Screening crystals of space group P4_2/mmc for a target longitudinal speed of sound

The task is to identify, among 10 crystals of space group P4_2/mmc, a crystal whose longitudinal speed of sound equals 6.14 km/s within 0.10 km/s. Calculations are performed with MACE-MPA-0 in MACE 0.3.16 for one candidate at a time. Already available for every candidate is the mean atomic mass, listed in the following table.

| candidate | mean atomic mass (u) |
|---|---|
| ReW3 | 184 |
| LaNbAlPbO6 | 56 |
| LaTiAlPbO6 | 52 |
| MnPtSn | 123 |
| KSrZrNbO6 | 41 |
| MnPtGe | 108 |
| PdS | 69 |
| BaSrZrPbO6 | 62 |
| TaW3 | 183 |
| HfCoNiSi2 | 70 |

For crystals of space group P4_2/mmc, earlier results indicate that a higher mean atomic mass mostly comes with a lower longitudinal speed of sound, so the next candidate is picked accordingly.

1. For LaTiAlPbO6, with which the search opens, the result is 6.63 km/s.
2. Since the result lies above the target, we turn to a crystal with a higher mean atomic mass, namely PdS at 69 u. It gives 4.66 km/s.
3. From the last two results on a straight line, the target lies at about 56 u in mean atomic mass. The run on LaNbAlPbO6 (56 u) gives 6.11 km/s.

The crystal therefore matches the target within the tolerance and is the one the search was looking for.